## Search over biaxial strain in the (11-20) plane for a chosen mean nearest-neighbour distance of GaAlP2 (R3m)

Calculations with PBEsol in VASP are used to find the biaxial strain in the (11-20) plane at which GaAlP2 (R3m) has a mean nearest-neighbour distance of 2.3373 Å, within 0.0020 Å. The workflow accepts -2.25, -1.5, -0.75 and 0 % as settings and no others.

Starting at 0 %, the run returns 2.3606 Å. -0.75 % is chosen next because the value is too high and stretching a crystal usually moves its atoms apart. The calculation returns 2.3489 Å. Drawing a straight line through the last two results puts the target near -1.49 %. The next run uses -1.5 % and gives 2.3379 Å. At -1.5 % the value is 2.3379 Å, which meets the target. The search ends after three runs.